**Search over pressure for the lattice parameter a of BaF2 (fluorite)**

Calculations with PBEsol+D3 in SIESTA determine the pressure at which the lattice parameter a of BaF2 (fluorite) comes to 5.936 Å, within 0.010 Å. Runs are available only at 0, 4, 8 and 12 GPa.

Starting at 0 GPa gives a value of 6.118 Å. So far the value was too high. The next setting, 8 GPa, lies on the side indicated by the fact that pressure usually shortens the lattice parameters. Its result was 5.930 Å. The value is close enough to the target, so no further run is needed. The search took two runs.